Finding a target electron affinity among films with (11-20) faces

The task is to find, among 11 films with (11-20) faces, one with an electron affinity of 1.355 eV, within 0.200 eV. Candidates are calculated one by one with PBEsol in the unnamed code. Earlier calculations give the band gap of each candidate:

| candidate | crystal structure | film | band gap (eV) |
|---|---|---|---|
| AlGaInP3(11-20) | P3m1 | 9.9 Å | 1.0 |
| BaNiF6(11-20) | – | 11 Å, F at the surface | 1.1 |
| NaBiO3(11-20) | R-3 | 11.2 Å | 0.9 |
| CuSiAsS(11-20) | R3m | 3.8 Å | 1.2 |
| GaSb(11-20) | wurtzite | 10.8 Å | 0.8 |
| MgBe2As2(11-20) | P-3m1 | 15.1 Å | 0.6 |
| KClO3(11-20) | R3m | 14.3 Å | 5.2 |
| KSrCO3F(11-20) | P-6m2 | 7.8 Å | 3.6 |
| BaMg2As2(11-20) | P-3m1 | 8.9 Å | 1.2 |
| NaAuSe(11-20) | P6_3/mmc | 6.6 Å | 1.2 |
| AlGa4P5(11-20) | R3m | 3.9 Å | 1.8 |

The choice rests on earlier results for films with (11-20) faces. In these, the electron affinity mostly falls as the band gap rises.

The search begins with AlGaInP3(11-20), whose electron affinity is 4.434 eV. The last result is too high. So a crystal with a larger band gap is next: KClO3(11-20), with 5.2 eV. It gives 1.246 eV. The tolerance is met, so this is the crystal we wanted.